## RuCl2O (single layer): finding the biaxial strain in its plane that gives the wanted film height

Runs with PBE in SIESTA are used to pin down the biaxial strain in its plane at which the film height of RuCl2O (single layer) equals 3.18 Å, to within 0.01 Å. Runs can only be done at -1, 0, +1 and +2 %. Nothing in between is available.

A first calculation at 0 % comes out at 3.24 Å. That is too high, and one run does not show which way to go, so a second run is made at -1 %. It gives 3.27 Å. By a linear estimate the target sits at about +2.0 %, so the next run is at the nearest available setting, +2 %. Result: 3.18 Å. Inside the tolerance, so no further runs are needed. Three runs in all.